To find where the shortest interatomic distance of Cu3N (Pm-3m) comes to 1.908 Å, within 0.002 Å, we vary the pressure and calculate each setting with PBE in the unnamed code. Each candidate setting must come from this list: -2, -1, 0, 0.9, 2.1, 9, 15 and 22.5 GPa.

At 0 GPa, the calculation returns 1.913 Å.

The current value is too high. It is known that pressure usually brings the atoms closer together, so the search shifts to 0.9 GPa and finds 1.909 Å. The value falls inside the tolerance around the target, which ends the search after two runs.